### Searching crystals of space group F-43m that contain oxygen for a wanted minimum direct gap

We have 11 crystals of space group F-43m that contain oxygen. We want one with a minimum direct gap of 4.41 eV, give or take 0.10 eV. Each candidate is calculated in turn, using HSE06@PBE in GPAW 26.7.0. Keep in mind where the structures come from. They were relaxed earlier with r2SCAN. Below is the known mean atomic mass of each candidate.

\begin{tabular}{lr}
\hline
candidate & mean atomic mass (u) \\
\hline
BaLaAgTeO6 & 60.8 \\
BaSrZrHfO6 & 59.1 \\
ZrSiO4 & 30.6 \\
NaCaHfNbO6 & 43.0 \\
Mg4SiSnO8 & 26.6 \\
NaSrHfNbO6 & 47.8 \\
BeMoO4 & 28.2 \\
BaNaHfBiO6 & 64.4 \\
Na4WMoO8 & 35.7 \\
SrCaZrHfO6 & 49.3 \\
K2InBO4 & 33.5 \\
\hline
\end{tabular}

For crystals of space group F-43m that contain oxygen, past results show a trend. When the mean atomic mass is higher, the minimum direct gap is mostly smaller. We let this guide the search. We start with BeMoO4. The result is 6.04 eV. Since the value exceeds the target, the next candidate should have a higher mean atomic mass. This is NaCaHfNbO6, at 43.0 u, which yields 4.44 eV. This crystal meets the target, 4.41 eV, and we stop after two runs.